# Screening films that contain nitrogen by minimum direct gap

This search uses PBEsol in the unnamed plane-wave code to calculate the minimum direct gap of 15 films that contain nitrogen, one at a time, until one comes to 4.001 eV within 0.100 eV. Earlier calculations already give the mean nearest-neighbour distance of each candidate:

| candidate | crystal structure | film | mean nearest-neighbour distance (Å) |
|---|---|---|---|
| GaInN2(010) | Cm | 6.7 Å | 1.9448 |
| Sc4InN5(110) | C2/m | 12.1 Å | 2.1117 |
| YScInN3(11-20) | P3m1 | 6.6 Å | 2.1380 |
| In6PN5(10-10) | P31m | 5.5 Å | 2.1190 |
| HfNF(110) | half-Heusler | 5.4 Å | 2.1549 |
| ScAlIn2N4(010) | Cm | 3.4 Å | 1.9011 |
| Si2N2O(110) | Cmc2_1 | 14.1 Å | 1.6590 |
| Si6Sb2N4O3(010) | – | 8 Å, Sb at the surface | 1.7565 |
| CsCN(010) | Amm2 | 11.5 Å | 1.8551 |
| ScN(110) | zinc blende | 10.3 Å | 2.0464 |
| YSc2InN4(100) | I-4m2 | 4.6 Å | 2.1660 |
| AlN(10-10) | wurtzite | 8.1 Å | 1.8227 |
| Ga5AsP3N(100) | Imm2 | 3.8 Å | 2.1800 |
| GaAlN2(100) | P-4m2 | 14.1 Å | 1.8871 |
| Sr10N5Cl2F3(001) | – | 13 Å, Cl at the surface | 2.5554 |

In earlier results for films that contain nitrogen, a smaller minimum direct gap mostly came with a larger mean nearest-neighbour distance, so the mean nearest-neighbour distance serves as a guide.

Candidate one is GaInN2(010), and it gives 0.947 eV.

Since the value falls short, we turn to Si2N2O(110), with a smaller mean nearest-neighbour distance of 1.6590 Å. The result is 3.938 eV.

This is the crystal we were looking for, found after two runs.